Finding the pressure at which Na4Br3Cl (Pm-3m) reaches a target band gap

Target: a band gap of 5.65 eV ± 0.01 eV for Na4Br3Cl (Pm-3m). Runs with HSE06 in Quantum ESPRESSO 7.5 vary the pressure until the target is met. The geometries are those relaxed beforehand with PBEsol. Runs are possible only at 0, 0.5, 1, 1.5 and 2 GPa.

At 0 GPa, the first result is 5.51 eV. The first run uses the setting at one end of the range and gives a value that is too low. Only settings on one side remain, so 0.5 GPa comes next. It gives 5.58 eV. By a straight line through the two latest runs, the target falls at about 1.00 GPa. The closest setting, 1 GPa, yields 5.65 eV. This meets the target of 5.65 eV within the tolerance, and the search stops.